Target: an ionisation energy of 5.75 eV, within 0.09 eV, among 8 films with (110) faces. Calculations run one candidate at a time, with rSCAN in VASP. Geometries come from an earlier relaxation with r2SCAN.

Band gap of each candidate, from earlier calculations:

| candidate | crystal structure | film | band gap (eV) |
|---|---|---|---|
| SiGeO4(110) | C222_1 | 14.9 Å | 4.9 |
| KCl(110) | rock salt | 13.3 Å | 5.1 |
| BeSe(110) | zinc blende | 20.1 Å | 2.8 |
| Al4CO4(110) | Cmc2_1 | 9.6 Å | 0.3 |
| CdO(110) | zinc blende | 5.4 Å | 1.0 |
| ZrSnS4(110) | Imma | 10.3 Å | 1.4 |
| MgSe(110) | zinc blende | 8.4 Å | 3.3 |
| SrCaPCl(110) | P4/mmm | 9.1 Å | 1.1 |

Earlier results for films with (110) faces show that those with a larger band gap mostly have a higher ionisation energy. This guides the choice.

1. Starting with BeSe(110): 6.25 eV.
2. That is too high, so the next candidate should have a smaller band gap: ZrSnS4(110), with 1.4 eV, which gives 6.49 eV.
3. ZrSnS4(110) breaks the rule of thumb: its result lies further from the target. The band gap does not settle everything, and the search continues. Since the value is too high, Al4CO4(110) is tried next for its smaller band gap of 0.3 eV. It gives 4.21 eV.
4. A linear estimate from the last two results points to a band gap near 1.0 eV. The closest remaining candidate is CdO(110), at 1.0 eV, which gives 5.74 eV.

That matches the target of 5.75 eV within the tolerance. Search done after four runs.